Identifying a crystal with the target maximum zone-centre phonon frequency without LO shift among crystals that contain titanium

Among 11 crystals that contain titanium, we look for one with a maximum zone-centre phonon frequency without LO shift of 382.9 cm⁻¹ within 20.0 cm⁻¹, calculating candidates one at a time with LDA in CP2K. The table gives the known mean atomic mass of each candidate.

```
candidate      structure  mean atomic mass (u)
TiS2           CdI2 type                 37.33
TiS3              P2_1/m                 36.01
ZrTiCo2P2          P-4m2                 53.15
TiSiC2            P6_3mc                 24.99
TiNiSi      half-Heusler                 44.88
Zr3TiSe8           P-43m                 79.44
TiGa              P4/nmm                 58.80
TiVB2             P4/mmm                 30.11
TiCoBi      half-Heusler                105.26
ZrTiCo2As2         P-4m2                 67.80
ScTiN2            P4/mmm                 30.21
```

Among crystals that contain titanium, a higher mean atomic mass has mostly gone with a lower maximum zone-centre phonon frequency without LO shift in earlier results. The choice is guided by this. The search begins with TiNiSi, with a maximum zone-centre phonon frequency without LO shift of 354.3 cm⁻¹. Too low. The next candidate has a lower mean atomic mass: TiS2, at 37.33 u, gives 393.1 cm⁻¹. The search therefore ends here, with this crystal as the one sought.